### Searching among crystals of space group P3m1 for a given Young's modulus

Which of 9 crystals of space group P3m1 has a Young's modulus of 426 GPa, within 9 GPa? The Young's modulus is calculated with MACE-MPA-0 in MACE, one candidate at a time. Previous calculations provide the volume per atom for each candidate, shown in the table.

```
candidate	volume per atom (Å³)
Zn5HgTeS5	22.27
FeNi2Pt	12.79
Al5GaP3N3	15.17
HgSiBiN	23.42
HfTaNb4N6	11.05
Fe2NiIr	12.77
Cd4Te2SeS	32.43
NiCuIr	12.68
CoNiIrSi6	13.99
```

In earlier results for crystals of space group P3m1, volumes per atom and Young's moduli mostly move in opposite directions: a larger volume per atom, a lower Young's modulus. The selection follows this trend.

The first candidate is Zn5HgTeS5, with a Young's modulus of 52 GPa. Since that is too low, HfTaNb4N6, with a smaller volume per atom of 11.05 Å³, is next. Result: 432 GPa. The crystal fits the target 426 GPa. The search is finished.